This search targets a lattice parameter a of 6.385 Å (within 0.020 Å) for In2Au (antifluorite) by varying the pressure. All runs use PBEsol in ABINIT. Calculations were feasible at 0, 2, 4 and 8 GPa and at no other setting.

I begin at 0 GPa, where I find 6.539 Å. At this point my result was too high. It is known that pressure usually shortens the lattice parameters, so the next setting I chose was 4 GPa, and it yielded 6.432 Å. The change was in the right direction yet too small. I move further, to 8 GPa, and obtain 6.349 Å. Neither 4 GPa nor 8 GPa reaches 6.385 Å within the tolerance, although these neighbouring settings enclose it. I therefore report 8 GPa, whose result of 6.349 Å is the closest. From a linear interpolation between the two results, the target would be met at about 6.3 GPa.